Among 12 crystals of four elements, I looked for one with a density of 4.3 g/cm³ to within 0.2 g/cm³. The calculations were done with optB86b-vdW in VASP 6.6.1, one candidate at a time.

The table below gives the known mean atomic mass of each candidate.

\begin{tabular}{lrr}
\hline
candidate & structure & mean atomic mass (u) \\
\hline
Ti3Al2W3C4 & P3m1 & 66 \\
BeCdSeS & P3m1 & 58 \\
Mn3GaCo3Ge & P4mm & 60 \\
GaIn2AsP2 & P3m1 & 73 \\
AlGaSbP & P3m1 & 62 \\
Si5Ge2SnC4 & P3m1 & 38 \\
HfTiSiGe & Pmmm & 82 \\
Li2AlRhO4 & P-3m1 & 26 \\
Ti4Cr2AlSn & R-3m & 55 \\
AlCo2Ag2As & P3m1 & 73 \\
LiMgHgPd & F-43m & 85 \\
CuAgIrRu & P3m1 & 116 \\
\hline
\end{tabular}

In earlier results for crystals of four elements, the ones with a higher mean atomic mass were mostly also the ones with a higher density, and that guided the order of the search.

I started with HfTiSiGe, which gave 8.1 g/cm³. Too high, so the search moved to a lower mean atomic mass. The next candidate, Ti4Cr2AlSn with 55 u, gave 5.9 g/cm³. Drawing a straight line through the last two results, the target should lie near a mean atomic mass of 35 u. The closest remaining candidate is Si5Ge2SnC4 (38 u), which gave 4.3 g/cm³. Since that is close enough to 4.3 g/cm³, this crystal is the one the search was meant to find, and the search ends after three runs.